# Finding the pressure that gives Al2AsP (Cm) a chosen mean nearest-neighbour distance

We want to know at which pressure the mean nearest-neighbour distance of Al2AsP (Cm) comes to 2.376 Å, allowing a deviation of 0.002 Å. Calculations with MACE-MPA-0 in MACE give the answer. The set of allowed settings is limited to 0, 1.5, 3 and 6 GPa.

The search begins with a run at 1.5 GPa, which gives 2.387 Å. To correct a value that is too high, we use the fact that pressure usually brings the atoms closer together. This leads to 3 GPa, and the run gives 2.375 Å. That is close enough to 2.376 Å, and no further runs are needed.